**Finding the share of Ta replaced by Nb that gives Ta3N5 (Cmcm) a chosen mean nearest-neighbour distance**

This section searches for the share of Ta replaced by Nb that gives Ta3N5 (Cmcm) a mean nearest-neighbour distance of 2.0150 Å, within 0.0003 Å, using MACE-MPA-0 in MACE. Runs are limited to 0, 33.3, 66.7, 83.3 and 100 %, and no other setting can be chosen.

The first run, at 0 %, gives 2.0066 Å. The first run used the setting at one end of the available range, and its result was too low. That leaves only the settings on one side, so the workflow moves on to 33.3 %, which gives 2.0070 Å. That step helped but did not reach the target. A run further on, at 66.7 %, gives 2.0131 Å. A straight line through the last two runs reaches the target at about 77 %. The nearest setting available is 83.3 %, which gives 2.0144 Å. We moved in the right direction but are not there yet. Going further, to 100 %, gives 2.0161 Å. At this point the search has run out of settings to try. The results for 83.3 % and 100 %, which sit next to each other, lie on either side of 2.0150 Å, but both fall outside the tolerance. We report 83.3 % as the closest, with 2.0144 Å, and note that linear interpolation would place the target near 89 %.